Aim: find the pressure at which Hf2Ge (I4/mcm) has a lattice parameter a of 6.6416 Å, within 0.0070 Å. The runs use SevenNet-0 in SevenNet. Worth bearing in mind that runs are limited to 0, 3, 6 and 9 GPa.

The first run, at 6 GPa, gives 6.5452 Å. Current result too low. Physically, pressure usually shortens the lattice parameters. That points towards 3 GPa, which returns 6.5912 Å.

On a straight line through the last two results, the target would lie at about -0.3 GPa. The nearest setting to hand is 0 GPa. It gives 6.6417 Å. Inside the tolerance, so no further runs are needed. Three runs in all.

Summary of the runs, in chronological order:

| pressure (GPa) | a (Å) |
|---|---|
| 6 | 6.5452 |
| 3 | 6.5912 |
| 0 | 6.6417 |